This example asks at which biaxial strain in the (001) plane the strain normal to the plane of Li2CuS2 (P-4m2) equals -2.308 %, to within 0.300 %. We answer it by calculations in VASP with PBE. Calculations are available only at the following settings: -3, -1.5, +1.5 and +3 %.

The first run, at +3 %, gives -3.149 %. The value so far is too low. Since a crystal that is stretched in a plane usually gets thinner across it, the next setting should lie on the side this indicates, so we try +1.5 %. It gives -1.512 %. The search ends without a matching setting. Between +1.5 % and +3 %, which lie next to each other, the result passes through -2.308 %, but neither of them comes within the tolerance. Of the two, +1.5 % is closer, with -1.512 %. Interpolating linearly, the target would be reached at about +2.2 %.